**Finding the strain along [110] under uniaxial stress that gives Ba2ZrTiO6 (P4/mmm) the wanted density**

This section looks for the strain along [110] under uniaxial stress that brings the density of Ba2ZrTiO6 (P4/mmm) to 6.27 g/cm³ within 0.01 g/cm³. Each run is a PBEsol calculation in VASP. Runs can only be done at the following settings: -1.5, 0, +1.5 and +3 %.

Starting at +1.5 %, we obtain 6.17 g/cm³.
A value that is too low has to be corrected, and because stretching a crystal usually lowers its density, the correction means going to −1.5 %. That run gives 6.26 g/cm³.
This value is close enough to the target, and we stop after two runs.